Crystals that contain bismuth: locating a crystal with a chosen bulk modulus

We search 10 crystals that contain bismuth for a bulk modulus of 172.8 GPa. The tolerance is 2.0 GPa. Candidates are calculated one after the other with MACE-MPA-0 in MACE.

The volume per atom of the candidates, from earlier calculations, is listed below.

```
candidate         volume per atom (Å³)
In2Ni3Bi2 (C2/m)                19.836
VMn2BiO7 (Cm)                   12.872
PdPt3Bi3Sb5 (P1)                24.707
K2Ca2BiAs (P4mm)                36.460
InAg5BiO6 (P312)                15.438
ScRu2BiO6 (R3)                  12.326
AlGaBiSb (R3m)                  31.512
Al4BiSb3 (Pmm2)                 30.667
YBi (rock salt)                 31.999
LiTiSnBiO6 (R3)                 12.378
```

In earlier results for crystals that contain bismuth, a lower bulk modulus mostly comes with a larger volume per atom. Candidates are chosen with this in mind.

For Al4BiSb3, the first candidate, the bulk modulus is 52.1 GPa.

Below the target, the search moves to a smaller volume per atom and takes ScRu2BiO6 (12.326 Å³). This gives 171.5 GPa.

This is the crystal sought. In total, two runs were made.